Goal: a mean nearest-neighbour distance of 2.0585 Å for NiPd7B4 (Cm), within 0.0005 Å, by varying the strain along [001] under uniaxial stress. All runs use r2SCAN in VASP. Only the settings -2.4, -1.6, -0.8 and 0 % are available for runs.

Run 1 at 0 %: 2.0646 Å. So far the value is too high. Given that stretching a crystal usually moves its atoms apart, -1.6 % is run next and produces 2.0582 Å.

This meets the target 2.0585 Å within the tolerance. The search ends here, after two runs. By interpolation, the setting for exactly 2.0585 Å is about -1.525 %.